### Searching point defects in crystals that contain nitrogen for a given maximum gap near the Fermi level

Which of 11 point defects in crystals that contain nitrogen has a maximum gap near the Fermi level of 2.2 eV, within 0.1 eV? The maximum gap near the Fermi level is calculated with PBEsol in the unnamed plane-wave code, one candidate at a time. Earlier calculations give the distance to the site's neighbours of each candidate:

```
candidate   crystal structure                      defect  mean distance to neighbours (Å)
YScInN3                  P3m1  Ba-doped, cell of 36 atoms                             2.56
BN                   wurtzite  Ga-doped, cell of 72 atoms                             1.79
Si3N4                   I-43d                    8.33% Al                             1.86
Y2ScInN4                   Cm                      25% Ba                             2.61
ZnAlNO                 Pca2_1  As-doped, cell of 32 atoms                             2.30
Zn2GaNO2               Cmc2_1  Pb-doped, cell of 36 atoms                             2.20
Zn2PN3                 Cmc2_1  Se-doped, cell of 36 atoms                             2.31
Ga2In2As3N                 Pm                      25% Sn                             2.43
ScInN2                   P3m1                    11.1% Ti                             1.94
Ge3N4                  P6_3/m                     6.25% O                             1.92
Al2GaN3                  P3m1                     4.17% C                             1.96
```

In earlier results for point defects in crystals that contain nitrogen, distance to the site's neighbours and maximum gap near the Fermi level mostly move in opposite directions. A candidate with a larger distance to the site's neighbours is therefore expected to have a smaller maximum gap near the Fermi level.

First: Ga2In2As3N with 25% Sn. Result: 0.4 eV. The last result is too low. A smaller distance to the site's neighbours points to Al2GaN3 with 4.17% C (1.96 Å), which gives 2.6 eV. The last result is too high. A larger distance to the site's neighbours points to Pb-doped Zn2GaNO2 (2.20 Å), which gives 0.5 eV. The search stops here. Judging by the results and the rule that guided the search, a crystal with 2.2 eV should have a distance to the site's neighbours from 1.96 Å to 2.20 Å. No candidate still untried has a distance to the site's neighbours in that window. The closest was Al2GaN3 with 4.17% C, with 2.6 eV.